The aim is to find the pressure at which LiScAg2Cl6 (Fm-3m) has an effective hole mass of 1.30 mₑ, within 0.01 mₑ. The effective hole mass is calculated with TASK in GPAW 26.7.0. All calculations start from structures relaxed earlier with r2SCAN. Only the settings 0, 1.5, 3, 4.5 and 6 GPa are accessible to the calculations.

Run 1 is made at 0 GPa. Result: 1.39 mₑ. Because the starting setting lies at the edge of the range and its result is too high, the remaining settings all lie on one side. Of these, 1.5 GPa is run next and yields 1.29 mₑ.

This meets the target of 1.30 mₑ within the tolerance, and the search is complete after two runs. Interpolated between the calculated points, exactly 1.30 mₑ lies at about 1.35 GPa.